We search among 12 crystals that contain niobium for one with a formation energy of −1.19 eV/atom within 0.04 eV/atom, computing one candidate at a time with PBE+D3(BJ) in GPAW 26.7.0.

For each candidate, the mean nearest-neighbour distance is known from earlier calculations. The table lists these values.

```
candidate	mean nearest-neighbour distance (Å)
NbSbAs2I2 (P-6m2)	2.88
Ti2NbSnS8 (P-1)	2.45
NbS2 (R3m)	2.46
Nb3Br8 (R-3m)	2.62
NbSeS (P-6m2)	2.52
NbWSeS3 (P3m1)	2.46
NbSi2Bi (P6_3mc)	2.53
NbSeS (R3m)	2.50
NbMo3Te4Se4 (P3m1)	2.62
NbMoS4 (Cm)	2.42
NbAs2 (I4/mmm)	2.75
NbW2MoS8 (P3m1)	2.42
```

For crystals that contain niobium, earlier results link a larger mean nearest-neighbour distance with a higher formation energy in most cases. The next choice relies on this. We begin with NbSbAs2I2 and find −0.14 eV/atom. The result lies above the target. We move to a smaller mean nearest-neighbour distance and choose Nb3Br8 (2.62 Å), which yields −1.17 eV/atom. The result lies within the tolerance. We take this crystal as the answer and end the search.